## Effective hole mass of crystals that contain aluminium: selection of a candidate

Among 12 crystals that contain aluminium, one with an effective hole mass of 0.334 mₑ within 0.020 mₑ is sought. Each candidate is calculated separately using LDA in CP2K. Earlier calculations provide the band gap for all candidates, as listed below.

| candidate | band gap (eV) |
|---|---|
| Al6GaBP8 (P1) | 1.23 |
| Zn2AlAgS4 (I-42m) | 1.79 |
| AlGa2Sb3 (I-4m2) | 0.50 |
| Al6Sb3As2P (Pm) | 0.65 |
| Al6AsP5 (P-4m2) | 1.34 |
| CaMgAlAgS4 (I-4) | 2.05 |
| Al4Se3S (Cm) | 1.08 |
| Al3BAs2P2 (Pmm2) | 0.58 |
| Ga3AlAs4 (P-43m) | 0.78 |
| AlGa2InAs4 (Pm) | 0.48 |
| YScAlN3 (Imm2) | 0.38 |
| AlGaIn2AsP3 (Amm2) | 0.68 |

Earlier results for crystals that contain aluminium show that those with a larger band gap mostly have a larger effective hole mass. This was used to guide the choice.

For the first candidate, Zn2AlAgS4, the result is 0.497 mₑ. The value is above the target, and Al6AsP5, with a smaller band gap of 1.34 eV, is tried next. It gives 0.335 mₑ. The result matches the target of 0.334 mₑ, so this is the crystal sought. The search took two runs.